### The maximum zone-centre phonon frequency without LO shift of crystals that contain scandium: a targeted search

Calculations with PET-MAD-S 1.6 in UPET are used to identify which of 13 crystals that contain scandium has a maximum zone-centre phonon frequency without LO shift of 469.5 cm⁻¹, within 20.0 cm⁻¹. The candidates are treated one at a time.

Earlier calculations provide the mean nearest-neighbour distance for each candidate, as given in the following table.

| candidate | structure | mean nearest-neighbour distance (Å) |
|---|---|---|
| Sc5AlN6 | P31m | 2.0495 |
| ScIrSi3 | I4mm | 2.4399 |
| Na2LiScF6 | Fm-3m | 2.1269 |
| ScTiIr4 | F-43m | 2.7264 |
| Na3ScI4F2 | I4/mmm | 2.5762 |
| Sc4InN5 | C2/m | 2.2256 |
| ScTa5 | P-62m | 2.9418 |
| Sc2Al2BN5 | R3m | 1.8319 |
| YSc2Al2N5 | R-3m | 2.1732 |
| Ba6MgSc | P-6m2 | 3.9761 |
| ScAlIn2N4 | I-42m | 2.0010 |
| YScN2 | R-3m | 2.3291 |
| Sc7InN8 | Cmmm | 2.2283 |

Among crystals that contain scandium, a larger mean nearest-neighbour distance has mostly gone with a lower maximum zone-centre phonon frequency without LO shift in earlier results, and the search makes use of this.

For ScTa5, the first candidate, the calculated maximum zone-centre phonon frequency without LO shift is 231.3 cm⁻¹. The result lies below the target. Moving to a smaller mean nearest-neighbour distance, the next candidate is ScIrSi3, at 2.4399 Å, and it gives 478.2 cm⁻¹. The result matches the target of 469.5 cm⁻¹, so this is the crystal that was looked for.